This section looks for one among 12 crystals of space group P3m1 with a density of 5.6 g/cm³, within 0.1 g/cm³. Candidates are calculated one at a time with PBE+D3(BJ) in VASP.

The table below lists the mean atomic mass of each candidate. These values are already known.

| candidate | mean atomic mass (u) |
|---|---|
| ZrPt3Se2S6 | 85.56 |
| Hf2MoSnS8 | 69.01 |
| NaLiNbS2 | 37.39 |
| ZrWTeS3 | 83.14 |
| GaBi5Te5Se4 | 137.90 |
| Ge2Sn2SeS7 | 57.17 |
| TaWSe2S2 | 97.81 |
| RhAsI | 101.58 |
| SnTeSe | 108.43 |
| Mo2Sn2Se7S | 84.51 |
| Pd2Te2SeS | 96.51 |
| VSnSe4 | 80.92 |

For crystals of space group P3m1, a higher mean atomic mass mostly goes with a higher density. The search uses this as a guide.

VSnSe4 is the first candidate. Its density is 5.9 g/cm³. Since this is too high, Hf2MoSnS8 is chosen next. Its mean atomic mass, 69.01 u, is lower. It gives 5.6 g/cm³. This is the crystal that was looked for. The search ends here.